We have 14 crystals of space group I4/mmm. We look for one with a volume per atom of 24.21 Å³, within 0.60 Å³. Each candidate is calculated separately with r2SCAN, using VASP 6.6.1.

Each candidate comes with a known mean atomic mass, shown in the table.

```
candidate   mean atomic mass (u)
BaBe2Sb2                      80
Zr4TiC2N3                     48
Ni2PdSi6                      44
Na2PdI6                      102
VAl3                          33
GdPd2P2                       86
HgGe4S5                       65
Gd2CuO4                       63
ScAl2GaAs4                    59
SrN2                          39
NbRu2                         98
Sn4PbSe5                     108
Co3Ni2Pt2                     98
Sc3InN4                       38
```

For crystals of space group I4/mmm, earlier results link the two properties: a higher mean atomic mass mostly comes with a larger volume per atom. This tells us which candidate to try.

We start with Sc3InN4. The result is 11.79 Å³. We are too low. A crystal with a higher mean atomic mass should help. BaBe2Sb2 has 80 u and gives 24.55 Å³. So this is the crystal we wanted. The search took two runs.